The question here is the biaxial strain in the (11-20) plane at which the in-plane stress of CrN (WC type) comes to 21.02 GPa, within 2.00 GPa. It is answered by calculations with AM05 in VASP 6.6.1. Calculations can be done at -2.4, -1.2, +1.2 and +2.4 % and at no other setting.

A first calculation at -2.4 % yields -25.18 GPa.

It is known that more stretching needs more tensile stress. With the current value too low, the search continues at +1.2 %, which yields 11.24 GPa.

A linear estimate from the last two runs puts the target at about +2.2 %. The nearest available setting, +2.4 %, gives 21.42 GPa.

The result lies close enough to 21.02 GPa, so the search stops after three runs.